Among 12 crystals of space group Cmcm, we looked for a crystal whose band gap on the k-point mesh came to 0.91 eV, to within 0.10 eV, running PBE+U in VASP for one candidate at a time. Gaps under 0.1 eV are given as zero. What we knew going in was the mean atomic mass of each candidate, shown below.

| candidate | mean atomic mass (u) |
|---|---|
| CrAg4O4 | 60.8 |
| EuSi2Ge4 | 71.2 |
| VMnCd2O6 | 42.7 |
| BaVSi2O7 | 32.4 |
| CsZrCoF7 | 41.6 |
| La3MnNiO8 | 50.6 |
| NaMnSnO4 | 37.2 |
| La3CrPbO8 | 61.8 |
| NaVCoO4 | 28.1 |
| Eu2GdVC7 | 54.2 |
| Gd3WB7 | 66.5 |
| CsNiSnF7 | 44.3 |

The choice was guided by earlier results for crystals of space group Cmcm, where those with a higher mean atomic mass mostly had a smaller band gap on the k-point mesh.

The first candidate was NaVCoO4, and its band gap on the k-point mesh came out as 2.64 eV. The value was too high. Next came CsNiSnF7, a crystal with a higher mean atomic mass (44.3 u), and it gave 3.62 eV. For CsNiSnF7 the value went the wrong way, which showed that mean atomic mass did not tell the whole story. The search continued. Since the result was above the target, we moved to a higher mean atomic mass and took EuSi2Ge4 (71.2 u), which gave 0.00 eV. From the last two results, a straight line gave about 64.4 u as the mean atomic mass to aim for. Among the remaining crystals Gd3WB7 was closest, at 66.5 u, and it gave 0.00 eV. That was too low, so the next crystal had a lower mean atomic mass. It was CrAg4O4, with 60.8 u, and it gave 0.00 eV. To bring the value up, the next pick had a lower mean atomic mass. It was La3MnNiO8, whose mean atomic mass was 50.6 u, and the result was 0.92 eV. So this was the crystal we had been looking for.